### The longitudinal speed of sound of crystals with the half-Heusler structure: finding a match to a target

Which of 8 crystals with the half-Heusler structure has a longitudinal speed of sound of 4.27 km/s, within 0.10 km/s? The longitudinal speed of sound is calculated with HSE06 in the unnamed code, one candidate at a time. Earlier calculations give the mean nearest-neighbour distance of each candidate:

```
candidate  mean nearest-neighbour distance (Å)
TiPtGe                                    2.57
InAuSn                                    2.88
InNiSn                                    2.67
CoPtSi                                    2.36
TiNiGe                                    2.43
PtRhSi                                    2.42
ZrNiGe                                    2.53
InCuSn                                    2.77
```

The choice is guided by earlier results for crystals with the half-Heusler structure: where the mean nearest-neighbour distance is larger, values of longitudinal speed of sound are mostly lower. The first result, for TiNiGe, is 6.56 km/s. This is more than the target, which points toward a larger mean nearest-neighbour distance. InCuSn, with 2.77 Å, gives 3.59 km/s. By a straight line through the last two points, the target lies at a mean nearest-neighbour distance near 2.69 Å. The closest candidate left, InNiSn at 2.67 Å, yields 4.29 km/s. That meets the target of 4.27 km/s, and the search stops after three runs.